## Finding the biaxial strain in the (001) plane that gives AlNi (CsCl type) the wanted density

We look for the biaxial strain in the (001) plane that gives AlNi (CsCl type) a density of 5.978 g/cm³, within 0.005 g/cm³. Each run is a PBEsol calculation in GPAW. Pick the setting from this list: -1.5, -0.75, 0, +0.75 and +1.5 %. Other values cannot be run.

The first run is at 0 %. It gives 6.040 g/cm³.

With +1.5 % we get 5.981 g/cm³. We chose this setting because the last value was too high and stretching a crystal usually lowers its density.

This is close enough to 5.978 g/cm³. We stop after two runs.